Biaxial strain in the (10-10) plane required for a given density of K3NaS2O8 (P-3m1)

This memo describes a search for the biaxial strain in the (10-10) plane at which K3NaS2O8 (P-3m1) has a density of 2.667 g/cm³, with a tolerance of 0.007 g/cm³. The calculations use PET-OMAD-S in UPET. Calculations are available only at the following settings: -1.2, 0, +1.2 and +2.4 %.

An initial run is made at 0 % and gives 2.707 g/cm³.

With the result too high, the next setting is chosen on the side indicated by physics: stretching a crystal usually lowers its density. The run at +1.2 % returns 2.662 g/cm³.

The result is close enough to the target, and the search stops after two runs.